# Adjusting the pressure to obtain a chosen mean nearest-neighbour distance for Sb (R-3m)

The aim is to find the pressure at which the mean nearest-neighbour distance of Sb (R-3m) reaches 2.9431 Å, within 0.0010 Å. Calculations with PBE+D3(BJ) in CP2K 2026.2 are used to answer this. Only the settings 0, 1.5, 3 and 4.5 GPa were available for the runs.

A first calculation at 3 GPa returns 2.9224 Å.

At this point the result is too low. It is known that pressure usually brings the atoms closer together. This points the search toward 0 GPa, where the value is 2.9425 Å.

This is within the tolerance of the target, so the search ends here.